For FeCoNi2B2 (Fmm2), the task is to tune the strain along [010] under uniaxial stress until the volume per atom is 8.481 Å³ to within 0.008 Å³. The calculations were done with PBEsol in VASP 6.6.1. Keep in mind that runs are only possible at -2.4, -1.2, 0, +1.2 and +2.4 %, so the answer has to be one of those settings.

The first run, at 0 %, gives 8.505 Å³.

The current value is too high, and stretching a crystal usually gives it more volume. That makes -2.4 % the sensible next step. It gave 8.431 Å³.

Drawing a straight line through the last two results puts the target at roughly -0.8 %. The closest available setting, -1.2 %, gives 8.467 Å³.

That's where the search stops, with no setting inside the tolerance. The target, 8.481 Å³, lies between what -1.2 % and 0 % give, and those two are neighbours. -1.2 % is the closer of the pair at 8.467 Å³, and linear interpolation puts the crossing near -0.8 %.